## Finding a target density of states near the Fermi level among films that contain zirconium

The task is to find, among 13 films that contain zirconium, a crystal with a density of states near the Fermi level of 0.38 states/eV per atom, within 0.03 states/eV per atom. Candidates are calculated one after another with r2SCAN in the unnamed plane-wave code. The following table gives the mean nearest-neighbour distance of the candidates, as obtained in earlier calculations.

```
candidate          crystal structure                     film  mean nearest-neighbour distance (Å)
Zr2Al(101)                    I4/mcm                    4.2 Å                               2.8476
ZrHfNbN3(11-20)                 P3m1                    9.5 Å                               2.1316
ZrHfTiN3(010)                   Imm2                    8.9 Å                               2.1345
Zr3HfN4(100)                    Imm2                    6.3 Å                               2.1345
Zr2TaGe2(100)                 P4/mbm                    6.9 Å                               2.6939
ZrHfCo4Si4(010)                 C2/m                    7.4 Å                               2.3168
ZrHfTi2Si4(100)                    –  10 Å, Hf at the surface                               2.5511
ScZrGa2Ge2(010)                 Amm2                    7.7 Å                               2.7350
Zr2Cu(001)                    I4/mmm                    5.5 Å                               2.7582
Zr3PtRuW2Si2(010)                  –  12 Å, Pt at the surface                               2.5897
ZrNi2Si2(100)                 I4/mmm                   11.2 Å                               2.3471
ZrAl3(100)                    I4/mmm                    4.0 Å                               2.7084
ZrSi2(110)                      Fddd                    4.4 Å                               2.4887
```

In earlier results for films that contain zirconium, the mean nearest-neighbour distance and the density of states near the Fermi level mostly rise together: a larger mean nearest-neighbour distance goes with a higher density of states near the Fermi level. This is used to select the next candidate.

The first candidate is ZrNi2Si2(100), and its density of states near the Fermi level comes out as 0.71 states/eV per atom. Too high. We move to a smaller mean nearest-neighbour distance and take ZrHfTiN3(010), whose mean nearest-neighbour distance is 2.1345 Å. The result is 0.43 states/eV per atom. This is too high, so a crystal with a smaller mean nearest-neighbour distance is chosen next: ZrHfNbN3(11-20), with a mean nearest-neighbour distance of 2.1316 Å. It gives 0.39 states/eV per atom. Since this is within the tolerance, this crystal is the one that was looked for.